Goal: find among 13 films with (001) faces that contain platinum one with a surface energy of 2.60 J/m² within 0.06 J/m². Candidates are calculated one after another using EAM in LAMMPS 22 Jul 2025.

Table of mean nearest-neighbour distances, one per candidate, from earlier calculations:

```
candidate      crystal structure    film  mean nearest-neighbour distance (Å)
Pd2Pt3(001)                 C2/m  13.1 Å                                 2.71
Ag2Pt3(001)                 C2/m  13.5 Å                                 2.72
Al2Cu2Pt(001)               C2/m  13.4 Å                                 2.59
Co3Ni2Pt(001)           I4_1/amd  15.8 Å                                 2.51
Pd2Pt(001)                I4/mmm  11.9 Å                                 2.73
Pt(001)                      fcc   5.9 Å                                 2.68
Au8Pt(001)                I4/mmm   6.1 Å                                 2.76
Ni3CuPt2(001)               P2/m  18.7 Å                                 2.52
AuPt3(001)                  C2/c   4.6 Å                                 2.70
Pd3Pt2(001)                 Immm  20.9 Å                                 2.71
Pt2Mo(001)                  Immm  12.4 Å                                 2.68
Fe2CoPt(001)                Cmcm   8.1 Å                                 2.44
CoNiPt(001)                 P2/m  12.8 Å                                 2.51
```

Guide for this search: among films with (001) faces that contain platinum, those with a larger mean nearest-neighbour distance mostly have a lower surface energy. This comes from earlier results. The first candidate is Pd3Pt2(001). Its surface energy comes out as 1.76 J/m². The result is below the target. Ni3CuPt2(001) has a smaller mean nearest-neighbour distance (2.52 Å) and is tried next. It gives 2.57 J/m². This is the crystal the search was for. The search ends.